The aim is to establish the biaxial strain in the (0001) plane for which the in-plane stress of Ta6C2N (P312) lies within 0.600 GPa of 3.093 GPa. To this end, runs at several settings were made with MACE-MPA-0 in MACE. Calculations can be performed only at the following settings: -1.5, -0.75, +0.75 and +1.5 %.

The initial run is made at +1.5 %. It gives 6.205 GPa. The next run uses +0.75 % and gives 3.174 GPa. This setting was chosen because the value so far was too high, and more stretching needs more tensile stress. This value lies within the tolerance, so no further runs are needed.